Biaxial strain in the (100) plane required for a target mean nearest-neighbour distance in ZrGePb2O6 (Amm2)

The question here is at which biaxial strain in the (100) plane the mean nearest-neighbour distance of ZrGePb2O6 (Amm2) reaches 1.9935 Å, within 0.0006 Å. Calculations with PBEsol in the unnamed plane-wave code are used to answer it. Calculations can be run only at the following settings: -3.6, -2.4, -1.2 and 0 %.

The first run, at −3.6 %, gives 1.9987 Å. The starting setting sat at the edge of what is available, and the value it produced is too high. That leaves only settings on one side. Running −2.4 % next gives 1.9936 Å. That is within the accepted range of the target, so the search finishes here.